This entry determines the thickness of a hydrogen-capped film with (110) faces at which the minimum direct gap of SnC (zinc blende) reaches 3.73 eV, within 0.08 eV, using r2SCAN calculations in VASP 6.6.1. Structural relaxation preceded these calculations and was done with PBEsol. Runs exist for 3.6, 5.3, 7.1 and 8.9 Å only.

Starting at 7.1 Å yields 2.47 eV. Too low, and with only one point the trend is unknown. A run at 8.9 Å gives 2.11 eV. Since the result moved the wrong way, 3.6 Å, on the opposite side, is tried next and gives 3.72 eV. With that, the result lies within the tolerance, and the search stops after three runs.